**Finding the strain along [001] under uniaxial stress that gives SiO2 (rutile) a wanted minimum direct gap**

Using r2SCAN in Quantum ESPRESSO, the minimum direct gap of SiO2 (rutile) is calculated at several values of the strain along [001] under uniaxial stress until it comes to 5.66 eV, within 0.02 eV. Before these calculations, the structures had been relaxed with PBEsol. The calculations are limited to 0, +1, +2 and +3 %, and no other settings are possible.

Run 1 is at 0 %. It gives 6.06 eV.

Next run: +1 %, which gives 5.92 eV. It was chosen because the first run used a setting at one end of the range and gave too high a value, so all remaining candidates lie on one side.

The linear estimate from the last two runs is about +2.9 %. The nearest setting that can be used is +3 %. It gives 5.65 eV.

That is close enough to the target 5.66 eV, and the search ends after three runs.